### What strain along [100] under uniaxial stress gives LiAuO (Fddd) the mean nearest-neighbour distance we want?

At which strain along [100] under uniaxial stress does the mean nearest-neighbour distance of LiAuO (Fddd) reach 1.994 Å, give or take 0.001 Å? Calculations with PBE in the unnamed code can answer that. The choice is limited to the settings that can actually be calculated, namely -2.25, -1.5, -0.75 and 0 %.

A first calculation at 0 % yields 2.010 Å. The value so far is too high. Since stretching a crystal usually moves its atoms apart, the next setting to try is −0.75 %, which gives 2.005 Å. On a straight line through the last two points, the target sits at about −2.40 %. The closest setting available is −2.25 %, with a result of 1.994 Å. With this result inside the tolerance, the search is complete after three runs.